**Screening crystals of space group P-4m2 by band gap**

The goal is a band gap of 2.5 eV, within 0.1 eV. There are 10 crystals of space group P-4m2 to choose from, and each is calculated with LDA in SIESTA 5.4.2 only when needed. The crystal structures were relaxed beforehand with r2SCAN, a different method from the one used for these values. The following table gives the mean atomic mass, which is known in advance for all candidates:

```
candidate	mean atomic mass (u)
Al3InP4	40
HfTiO4	48
AlGaIn2P4	56
Cs3TlSn2Cl12	70
ScAl5N6	22
Ti2Al2Cu2PtRh	72
HfGeO4	53
ScGa5N6	40
In2AsP	84
ZnSnAs2	83
```

Earlier results for crystals of space group P-4m2 show that those with a higher mean atomic mass mostly have a smaller band gap, and this guides the choice.

1. We start with HfTiO4. Its band gap comes out as 2.3 eV.
2. With the value below the target, Al3InP4 is chosen for its lower mean atomic mass of 40 u. It yields 1.4 eV.
3. Contrary to the rule of thumb, the result for Al3InP4 lies further from the target, which shows that mean atomic mass is not all that matters. We carry on. Since the result is too low, we pick a crystal with a lower mean atomic mass, namely ScAl5N6 (22 u), and get 2.5 eV.

The search among the candidates therefore ends with this crystal, whose result lies within the tolerance.